# Finding the biaxial strain in the (001) plane that gives Zr3HfO8 (P-4m2) the wanted minimum direct gap

This search concerns Zr3HfO8 (P-4m2). We want the biaxial strain in the (001) plane at which its minimum direct gap is 5.991 eV, within 0.020 eV. All runs use HSE06@PBE in GPAW. Before these calculations, the structures were relaxed with a different method, PBEsol. Pick the setting from this list: 0, +0.75, +1.5 and +2.25 %. Other values cannot be run.

First we calculate at 0 %. This gives 6.181 eV.

Our first run took an end setting. The value came out too high. So we can only move in one direction. We try +1.5 % and get 5.978 eV.

That meets the target of 5.991 eV. No more runs are needed.